Which biaxial strain in the (0001) plane gives CaHgSO (P6_3mc) the volume per atom we want?

The task is to find the biaxial strain in the (0001) plane at which CaHgSO (P6_3mc) has a volume per atom of 19.71 Å³, within 0.03 Å³. I use r2SCAN in the unnamed plane-wave code for the calculations. For this exercise, runs are possible at -1.6, -0.8, 0, +0.8 and +1.6 % only.

I begin with 0 %, which yields 19.86 Å³.

With the value too high, I look at what we know: stretching a crystal usually gives it more volume. This points me to -0.8 %, and that run gives 19.69 Å³.

That meets the target: at -0.8 %, the result is 19.69 Å³, after two runs in total.